Which of 16 crystals of space group Cm has a Debye temperature of 234 K, within 20 K? I calculate the Debye temperature with PET-OMAD-S in UPET, one candidate at a time.

Earlier calculations provide the mean nearest-neighbour distance for each candidate, as follows.

| candidate | mean nearest-neighbour distance (Å) |
|---|---|
| Mg2TeS | 2.54 |
| MgCdTe2 | 2.79 |
| Al7InAs3P5 | 2.39 |
| AlGa3SbAs3 | 2.47 |
| In6AsP5 | 2.55 |
| ScGa5N6 | 1.95 |
| Al8In2Sb5P5 | 2.47 |
| Si4Ge2SnC3 | 2.01 |
| Ge2SnS3 | 2.54 |
| WMo2N3 | 2.15 |
| Si9C | 2.17 |
| Si5SnC2 | 2.04 |
| Ga3InBi2SbP | 2.55 |
| In8AsP7 | 2.40 |
| Ta5NbN3 | 2.14 |
| GaIn3Te3Se | 2.92 |

My choice was guided by earlier results for crystals of space group Cm. In these, a larger mean nearest-neighbour distance mostly comes with a lower Debye temperature.

1. The first candidate is Al7InAs3P5, with a Debye temperature of 404 K.
2. That is too high, so I take a crystal with a larger mean nearest-neighbour distance next: MgCdTe2, with 2.79 Å. It gives 163 K.
3. Too low, so next comes Ga3InBi2SbP with a smaller mean nearest-neighbour distance of 2.55 Å, giving 194 K.
4. Since the value is below the target, I choose AlGa3SbAs3, whose mean nearest-neighbour distance is smaller at 2.47 Å. Its result is 302 K.
5. The result is too high. I move to a larger mean nearest-neighbour distance and try Mg2TeS (2.54 Å), which gives 233 K.

With this result, the search is complete. This is the crystal I was after.